For MgCN2 (R-3m), the question is which share of Mg replaced by Cd brings the band gap to 2.257 eV, within 0.060 eV. This is answered by calculations with PBEsol in VASP. Runs are limited to 0, 33.3, 66.7 and 100 %, and no intermediate settings are available.

The initial calculation at 66.7 % yields 2.426 eV. As the result is too high and the direction of change is not yet known, a second calculation follows at 33.3 %. It yields 2.848 eV.

The direction was wrong, so the search continues on the other side, at 100 %. It yields 2.267 eV. This lies within the tolerance, and the search is complete after three runs in total.